### AlGaInP3 (Cm): pressure required for a target lattice parameter c

For AlGaInP3 (Cm), the aim is a lattice parameter c of 5.598 Å, within 0.004 Å, by adjusting the pressure. Each run is calculated with r2SCAN in GPAW 26.7.0. Runs could be performed at 0, 1, 2 and 4 GPa and at no other settings.

The search starts at 0 GPa, which gives 5.622 Å. Since pressure usually shortens the lattice parameters and the present value is too high, 1 GPa is the natural next setting. It yields 5.600 Å. With this value inside the tolerance, no further runs are needed.